The aim is to find the strain along [100] under uniaxial stress for which CuInS2 (P-4m2) has a uniaxial stress of -1.4 GPa, to within 0.2 GPa. Calculations with PET-OMAD-S, carried out in UPET, serve this purpose. Results can be obtained at -2, -1, +1 and +2 %, and at no other settings.

A first calculation is carried out at +1 % and returns 0.7 GPa. The result so far is too high. The relation that more stretching needs more tensile stress determines the side on which the search continues, and the calculation at -2 % yields -1.5 GPa. The value falls within the accepted tolerance, which brings the search to an end after two runs. The exact target of -1.4 GPa would, according to interpolation between the runs, be attained at about -1.86 %.